The surface energy of 12 films with (001) faces is calculated one by one with PBE in GPAW 26.7.0 until one comes within 0.100 J/m² of 3.227 J/m².

For each candidate, the mean nearest-neighbour distance is already known from earlier calculations and is given below.

| candidate | crystal structure | film | mean nearest-neighbour distance (Å) |
|---|---|---|---|
| MgO(001) | rock salt | 8.5 Å | 2.117 |
| LaB12(001) | Fm-3m | 11.4 Å | 1.791 |
| Ti2C(001) | Fd-3m | 6.5 Å | 2.081 |
| PbTe(001) | rock salt | 16.4 Å | 3.154 |
| PtSiS(001) | P2_13 | 5.8 Å | 2.252 |
| PtRuSiGe(001) | P2_1 | 9.9 Å | 2.400 |
| NbNO(001) | P2_1/c | 7.7 Å | 1.907 |
| VF2(001) | rutile | 8.2 Å | 2.046 |
| NbW(001) | P2_1/m | 21.2 Å | 2.735 |
| Ni2Ge(001) | Pnma | 3.6 Å | 2.389 |
| BaSe(001) | rock salt | 16.7 Å | 3.289 |
| Te(001) | Pm-3m | 9.6 Å | 3.048 |

Since earlier results for films with (001) faces show that those with a larger mean nearest-neighbour distance mostly have a lower surface energy, the mean nearest-neighbour distance of each candidate offered a guide to where its surface energy would lie.

1. The search starts with PbTe(001), which gives a surface energy of 0.168 J/m².
2. The result is too low. Turning to a smaller mean nearest-neighbour distance, the next candidate is LaB12(001) (1.791 Å), which gives 3.195 J/m².

The crystal therefore meets the condition, and no further candidates need to be checked.